We look for the strain along [100] under uniaxial stress at which ScNbH2 (Pmmm) has a mean nearest-neighbour distance of 1.955 Å, within 0.001 Å, using r2SCAN in VASP. Only the settings 0, +0.8, +1.6 and +2.4 % are available for runs.

Starting at +1.6 %, we get 1.958 Å.

Because stretching a crystal usually moves its atoms apart, a value that is too high calls for +0.8 % next. This run gives 1.955 Å. The result lies within the tolerance, and the search is done after two runs.